Using VASP 6.6.1 with PBE, a series of runs for Li2TaNbO6 (R-3) was made to locate the pressure that gives a volume per atom of 10.334 Å³ to within 0.030 Å³. Runs are restricted to 0, 2.5, 5 and 7.5 GPa.

A value of 10.856 Å³ is obtained in the first run, at 0 GPa. Because pressure lowers the volume per atom, a result that is too high points to 5 GPa as the next setting. That run gives 10.507 Å³. Next, 7.5 GPa is chosen as the available setting nearest to 7.5 GPa, where a straight line through the last two results meets the target. It gives 10.351 Å³. The result meets the target of 10.334 Å³ within the tolerance, which ends the search.